**Adjusting biaxial strain in the (110) plane to reach a target density in GaCu6Pt (P4/mmm)**

For GaCu6Pt (P4/mmm), we look for the biaxial strain in the (110) plane that gives a density of 10.612 g/cm³ within 0.010 g/cm³. The density is calculated with PBE, using GPAW 26.7.0. The available settings are -3, -2, -1 and 0 %. Values between them cannot be run.

At 0 %, the first run gives 10.366 g/cm³.

At this point the result is too low. It is known that stretching a crystal usually lowers its density. Applying this, the next setting is -2 %, and the run gives 10.554 g/cm³.

The linear estimate from the last two runs is about -2.6 %. At -3 %, the nearest available setting, the result is 10.618 g/cm³.

This is within the tolerance, so the search ends.

The following table summarizes every run above, listed in the sequence in which it was done.

| strain (%) | density (g/cm³) |
|---|---|
| 0 | 10.366 |
| -2 | 10.554 |
| -3 | 10.618 |